The question addressed by these PBE+D3(BJ) calculations in VASP 6.6.1 is at which pressure the mean nearest-neighbour distance of ZrPtAs2Cl2 (P2/m) equals 2.4966 Å, within a tolerance of 0.0004 Å. Only the settings 0, 1.5, 3, 4.5 and 6 GPa were available for the runs.

We start at 1.5 GPa, where the calculation yields 2.4951 Å. At this point the result is too low. It is known that pressure usually brings the atoms closer together. This points the search toward 0 GPa, where the value is 2.4966 Å. Since this falls within the tolerance, the search is finished.